A crystal with a given Grüneisen parameter among crystals of space group I4_1md

Which of 10 crystals of space group I4_1md has a Grüneisen parameter of 1.0, within 0.1? The Grüneisen parameter is calculated with PBEsol in Quantum ESPRESSO, one candidate at a time.

The formation energy of every candidate is already known from earlier calculations. The table lists these values.

| candidate | formation energy (eV/atom) |
|---|---|
| LaAlSi | −0.71 |
| MgZnF4 | −2.92 |
| TaP | −1.03 |
| HfGeO4 | −2.60 |
| SiGeO4 | −2.26 |
| RuSiO4 | −1.89 |
| LaAlGe | −0.74 |
| TaAs | −0.59 |
| NbAs | −0.74 |
| NbP | −1.11 |

Earlier results hold a useful trend for crystals of space group I4_1md. Their Grüneisen parameters mostly rise with their formation energies, so a higher formation energy points to a larger Grüneisen parameter, and this guides the choice. For the first candidate, RuSiO4, the result is 1.2. This is too high, so the next candidate has a lower formation energy: MgZnF4, at −2.92 eV/atom. It gives 0.9. This is the crystal sought. It was found after two runs.